## Search among crystals of space group Cm by minimum direct gap

Among 8 crystals of space group Cm, a crystal with a minimum direct gap of 0.25 eV within 0.04 eV is sought. The minimum direct gap is calculated for one candidate at a time, with r2SCAN in the unnamed code. Before these calculations, the structures were relaxed with r2SCAN+rVV10.

The mean atomic mass is already known for each candidate and is listed below.

| candidate | mean atomic mass (u) |
|---|---|
| Mo2Te3S | 101 |
| PtSn2Se3S3 | 85 |
| Mo4Te5S3 | 93 |
| W4Te5S3 | 122 |
| BiSb3Te2Se4 | 115 |
| BiSb5Te6Se3 | 121 |
| Ge2Sb4Te7Se | 115 |
| Sc3BiTe2Se4 | 91 |

Among crystals of space group Cm, a higher mean atomic mass has mostly gone with a smaller minimum direct gap in earlier results. The choice of candidate is guided by this. A value of 1.17 eV is calculated for the first candidate, Sc3BiTe2Se4. A higher mean atomic mass is sought because the last value is too high. The candidate BiSb5Te6Se3 (121 u) is taken and gives 0.25 eV. This is the crystal that was looked for. The search is concluded after two runs.